Among 14 crystals that contain tin, I look for one with a transverse speed of sound of 4.06 km/s, allowing 0.08 km/s either way. Each candidate is calculated separately with rev-vdW-DF2 in CP2K.

From earlier calculations I already know the volume per atom of each candidate:

| candidate | structure | volume per atom (Å³) |
|---|---|---|
| LaSn2Pb | P4/mmm | 29.817 |
| Pd3Sn | Cu3Au type | 16.615 |
| K2Sn2SbP | P3m1 | 33.681 |
| Sn2TeSe | P4/mmm | 31.124 |
| HfSnTe2S2 | Imma | 28.116 |
| SnC3 | P-4m2 | 10.507 |
| LaSnPb2 | P4/mmm | 30.602 |
| ScAuSn | half-Heusler | 22.865 |
| GeSnTeSe | R3m | 28.901 |
| Sn2Pb2TeSe2S | P4/mmm | 30.199 |
| GeSn | wurtzite | 30.219 |
| SnC | zinc blende | 16.697 |
| LaSn3 | Cu3Au type | 28.984 |
| GeSnS2 | R3m | 23.168 |

I choose the next candidate using a trend from earlier results: in crystals that contain tin, a larger volume per atom mostly comes with a lower transverse speed of sound.

1. I start with HfSnTe2S2, whose transverse speed of sound comes out as 1.69 km/s.
2. Too low, so the next candidate should have a smaller volume per atom. I pick Pd3Sn, with 16.615 Å³, which gives 2.26 km/s.
3. The result lies below the target. Next I take SnC3, with a smaller volume per atom of 10.507 Å³, and obtain 4.07 km/s.

With this crystal I have found the one with 4.06 km/s, after three runs in all.